## Share of Ge replaced by Ti as a means to set the density of GeO2 (P3_221)

PBE calculations with ABINIT locate the share of Ge replaced by Ti giving GeO2 (P3_221) a density of 3.3 g/cm³ (tolerance 0.1 g/cm³). The accessible settings are restricted to 0, 33.3, 66.7 and 100 %.

A first calculation at 66.7 % yields 2.7 g/cm³. This is too low, and one run does not show the direction, so a second run follows at 0 %. It gives 4.1 g/cm³. The last two results, joined by a straight line, meet the target near 38 %. At 33.3 %, the closest available setting, the value is 3.3 g/cm³. With this result within tolerance, the search for 3.3 g/cm³ ends.